Which of 11 crystals that contain aluminium reaches a refractive index of 2.54? A deviation of up to 0.04 is accepted. The candidates are calculated one after the other, using PBE+D3(BJ) in the unnamed code.

Known values of the minimum direct gap from earlier calculations are listed for all candidates.

```
candidate	minimum direct gap (eV)
Al4TeSe2S (P3m1)	1.4
AlB3P2N2 (Imm2)	1.7
AlCuS2 (R-3m)	2.0
AlCuO2 (R-3m)	2.6
Al2O3 (R-3)	5.9
AlCuSe2 (R-3m)	1.7
Al2SeS (P-6m2)	2.3
AlS (P6_3mc)	2.4
Al2SeS (P-3m1)	2.4
Al2GaBN4 (P-6m2)	1.8
AlCl3 (C2/m)	5.2
```

Among crystals that contain aluminium, a larger minimum direct gap mostly goes with a lower refractive index. Earlier results show this. The search uses it as a guide. First, AlS is tried. Its refractive index is 2.45. The result falls short. The search moves to a smaller minimum direct gap. The candidate is AlCuS2, at 2.0 eV. The result is 2.65. By a straight line through the last two points, the target needs a minimum direct gap of about 2.2 eV. Of the remaining crystals, Al2SeS (P-6m2) is closest with 2.3 eV. It yields 2.52. This crystal matches the target of 2.54. The search is complete after three runs.